Reaching a wanted band gap in Hf3N4 (Fd-3m): a scan of the share of Hf replaced by Zr

The aim is to find the share of Hf replaced by Zr at which the band gap of Hf3N4 (Fd-3m) reaches 2.001 eV, within 0.010 eV. Calculations with HSE06@PBE in GPAW 26.7.0 are used to answer this. The crystal structures had been relaxed with PBEsol before these calculations. At settings other than 0, 33.3, 66.7, 83.3 and 100 %, no runs could be done.

We start at 33.3 %, which gives 1.901 eV.

This lies below the target. To find out which way to go, a second run is made at 83.3 %, and it gives 1.790 eV.

Because the last step went the wrong way, the next run is at 0 % instead. The result is 2.000 eV.

This meets the target within the tolerance, which ended the search.